This search varies the pressure for ZnCdSe2 (P3m1) until its minimum optical phonon frequency comes within 1 cm⁻¹ of 35 cm⁻¹. Each run uses PBEsol in VASP. Runs are possible only at 0, 2, 4 and 6 GPa.

We start at 0 GPa and get 39 cm⁻¹. The opening run takes an extreme setting. Its value comes out too high, so only the settings on one side stay in play. Next is 4 GPa, which gives 31 cm⁻¹. A straight line through the last two runs reaches the target near 2.0 GPa. The nearest available setting is 2 GPa, which gives 35 cm⁻¹. This lies within the tolerance, so the search ends after three runs.